## Films that contain cobalt and their densities of states near the Fermi level: finding a match

Let's find which of 11 films that contain cobalt reaches a density of states near the Fermi level of 0.719 states/eV per atom, within 0.030 states/eV per atom. The density of states near the Fermi level of each candidate comes from PBE in Quantum ESPRESSO 7.5, one at a time. Earlier calculations give us the mean nearest-neighbour distance for each candidate. They are collected here:

| candidate | crystal structure | film | mean nearest-neighbour distance (Å) |
|---|---|---|---|
| Fe3CoPd(0001) | – | 8 Å, Pd at the surface | 2.439 |
| Fe2Co(001) | Fmmm | 6.0 Å | 2.431 |
| Co2Pd(11-20) | CdI2 type | 6.6 Å | 2.422 |
| AlCo(10-10) | R-3m | 4.7 Å | 2.386 |
| MnCoSb(110) | half-Heusler | 10.3 Å | 2.466 |
| MnCoSi(100) | Pnma | 8.6 Å | 2.313 |
| CoNiPt(010) | Imm2 | 7.3 Å | 2.506 |
| CoAuGe2(100) | Pmn2_1 | 5.5 Å | 2.379 |
| CrCoIrPb(110) | F-43m | 4.5 Å | 2.380 |
| CoPdSi2(100) | P2_1 | 9.3 Å | 2.376 |
| MnCoPb(11-20) | P6_3/mmc | 4.5 Å | 2.546 |

So for films that contain cobalt, the earlier results suggest a rule: when the mean nearest-neighbour distance is larger, the density of states near the Fermi level is mostly higher too. We use that to pick candidates.

1. First we calculate MnCoPb(11-20). The result is 0.955 states/eV per atom.
2. The result is above the target, so we pick a crystal with a smaller mean nearest-neighbour distance, namely CoNiPt(010) at 2.506 Å, and get 1.397 states/eV per atom.
3. Against what the rule of thumb suggests, CoNiPt(010) takes us further from the target, which shows the mean nearest-neighbour distance isn't the whole story. Since that's too high, we look for a smaller mean nearest-neighbour distance. For CoPdSi2(100) the mean nearest-neighbour distance is 2.376 Å, and the result is 0.455 states/eV per atom.
4. If we draw a straight line through the last two points, the target sits at a mean nearest-neighbour distance near 2.412 Å. The closest remaining candidate is Co2Pd(11-20), at 2.422 Å, which gives 1.087 states/eV per atom.
5. The linear estimate says a mean nearest-neighbour distance of about 2.395 Å. The best match left is AlCo(10-10), with 2.386 Å, and it comes out at 0.712 states/eV per atom.

That meets the target of 0.719 states/eV per atom within the tolerance, so this crystal is the answer. The search took five runs.